# Searching crystals of two elements for a target maximum zone-centre phonon frequency without LO shift

Goal: a maximum zone-centre phonon frequency without LO shift of 606.2 cm⁻¹, within 20.0 cm⁻¹, among 11 crystals of two elements. Candidates are calculated singly with PBEsol in VASP.

From earlier calculations, the candidates have the following mean nearest-neighbour distances:

```
candidate,structure,mean nearest-neighbour distance (Å)
CdO,wurtzite,2.19
NbNi4,I4/m,2.49
ZrNi,Cmcm,2.62
Ti2In,P6_3/mmc,2.74
CrN,WC type,2.00
MgZn,P4/mmm,2.82
Al3Sn,P6_3/mmc,2.91
AlCo,P2_13,2.36
TiPd7,Fm-3m,2.74
Bi3Sb,R3m,3.04
RbO,Immm,2.15
```

For crystals of two elements, earlier results link mean nearest-neighbour distance and maximum zone-centre phonon frequency without LO shift: where the mean nearest-neighbour distance is larger, the maximum zone-centre phonon frequency without LO shift is mostly lower. This trend guides the choice. The first candidate is CdO, with a maximum zone-centre phonon frequency without LO shift of 435.8 cm⁻¹. The result is too low. With a smaller mean nearest-neighbour distance of 2.00 Å, CrN is next and gives 605.2 cm⁻¹. Its value matches the target of 606.2 cm⁻¹ within the tolerance, so this is the crystal we were looking for.